Finding a crystal with a set surface energy among films that contain tin

Which of 13 films that contain tin has a surface energy of 1.2 J/m², within 0.1 J/m²? Candidates are calculated one at a time, using CHGNet 0.3.0 in the chgnet package.

The table lists the mean nearest-neighbour distance for each candidate. The values come from earlier calculations.

```
candidate        crystal structure    film  mean nearest-neighbour distance (Å)
MgSnO3(11-20)                  R-3   5.3 Å                                2.021
Mn3Sn(0001)               P6_3/mmc   8.6 Å                                2.676
NaSn2As2(11-20)               R-3m   4.1 Å                                2.701
SnPb4Te4Se(100)               Imm2   4.6 Å                                2.963
ZrNiSn(110)           half-Heusler  10.7 Å                                2.608
HfSnO4(100)                   Cmmm  10.2 Å                                2.037
TiCo2Sn(110)               Heusler   4.2 Å                                2.409
PtSi2SnC2(010)                Imm2   8.1 Å                                1.990
SnPbTe2(11-20)                R-3m   9.0 Å                                2.997
CaMnSn(100)                 P4/nmm   6.7 Å                                2.879
GeSn2C(100)                 Pmn2_1   3.9 Å                                2.248
SnO2(100)                 P4_2/mnm   4.8 Å                                2.035
Ag3Sn(100)                    Pmmn   4.8 Å                                2.903
```

For films that contain tin, mean nearest-neighbour distance and surface energy tend to move in opposite directions. Earlier results show a larger mean nearest-neighbour distance mostly paired with a lower surface energy. This steers the choice.

1. The search starts with SnO2(100). The result is 0.9 J/m².
2. That is too low. The next candidate has a smaller mean nearest-neighbour distance: PtSi2SnC2(010), at 1.990 Å. It gives 1.2 J/m².

This is the crystal sought. The search ends.